### Search for the share of In replaced by Ga that yields a specified mean nearest-neighbour distance in InP (zinc blende)

For InP (zinc blende), the share of In replaced by Ga is sought at which a mean nearest-neighbour distance of 2.42 Å is obtained, with a tolerance of 0.01 Å. All runs were carried out with LDA in ABINIT. The settings accessible to the calculations are restricted to 0, 25, 50, 75 and 100 %.

The search is started at 0 %, which yields 2.52 Å. With the first run placed at the extreme setting and its value too high, all remaining candidates lay on one side. Of these, 25 % was calculated next and yielded 2.42 Å. The result therefore agrees with the target of 2.42 Å within the tolerance, so no further runs were made. In total, two runs were required.